This entry records a search for the pressure that brings the volume per atom of HfSeS (C2/m) to 22.19 Å³, with a tolerance of 0.20 Å³. Each run uses PET-MAD-S 1.6+D3(BJ) in UPET 0.3.1. Results can only be obtained for 0, 1.5, 3, 4.5 and 6 GPa.

At 0 GPa, the first calculation gives 24.07 Å³. At this stage the result is too high. It is known that pressure lowers the volume per atom, so the search moved to 3 GPa, which gave 22.12 Å³. This meets the target within the tolerance, so the search is complete after two runs.